The task is to find the share of Si replaced by B for which the lattice parameter a of Si3Ge2 (C2/m) equals 13.164 Å, allowing 0.020 Å. Runs are done with GFN1-xTB in tblite. Calculations are limited to the settings 0, 5.56, 8.33 and 16.67 %.

Starting at 16.67 % gives 12.917 Å. A value below the target at the end of the range leaves only one direction open. The run with 8.33 % comes next and gives 13.086 Å. The last two runs, joined by a straight line, meet the target at roughly 4.5 %. Using 5.56 %, the nearest available, gives 13.162 Å. That meets the target of 13.164 Å within tolerance. No further runs needed.